## Finding the right effective electron mass among sheets that contain magnesium

To find which of 8 sheets that contain magnesium reached an effective electron mass of 0.664 mₑ, within 0.020 mₑ, candidates were calculated singly with r2SCAN in VASP. Previous calculations supplied the starting point, namely the minimum direct gap of each candidate, listed here.

| candidate | minimum direct gap (eV) |
|---|---|
| MgCl2 | 7.1 |
| MgI2 | 4.7 |
| Mg2Br3F | 3.1 |
| MgSnP2S6 | 2.7 |
| Mg2Br3Cl | 4.3 |
| MgH2O2 | 4.0 |
| MgSn3O4 | 3.1 |
| Mg2IBr3 | 4.2 |

Earlier results for sheets that contain magnesium showed that those with a larger minimum direct gap mostly had a smaller effective electron mass, and this guided the choice.

Mg2Br3F was calculated first. Its effective electron mass came to 0.550 mₑ. The result fell short, so a crystal with a smaller minimum direct gap came next. MgSnP2S6, at 2.7 eV, gave 0.673 mₑ. This crystal met the target, and the search ended there.